### A survey of crystals of space group Pm-3m for a prescribed Young's modulus

The aim here is to identify, among 10 crystals of space group Pm-3m, a crystal whose Young's modulus equals 56 GPa within 8 GPa. Candidates are calculated one after another with SevenNet-l3i5 in SevenNet 0.13.0. The candidates, together with their volumes per atom from earlier calculations, are listed below.

```
candidate  volume per atom (Å³)
La3ScO                   26.431
VNi3N                    10.359
Nb4CN3                   11.111
MgZn3Se4                 19.817
ZnCu3O4                   9.640
Zr3InN4                  12.560
Sr3PbO                   28.453
Se                       22.611
Y3AlN4                   13.793
YB6                       9.856
```

Earlier results for crystals of space group Pm-3m show that those with a larger volume per atom mostly have a lower Young's modulus, and this guides the choice of candidates. For Y3AlN4, the first candidate, the calculation yields 254 GPa. Being too high, this value points to a crystal with a larger volume per atom. Sr3PbO, with 28.453 Å³, is calculated next and gives 49 GPa. Accordingly, this is the crystal that was looked for, and no further candidates need be examined.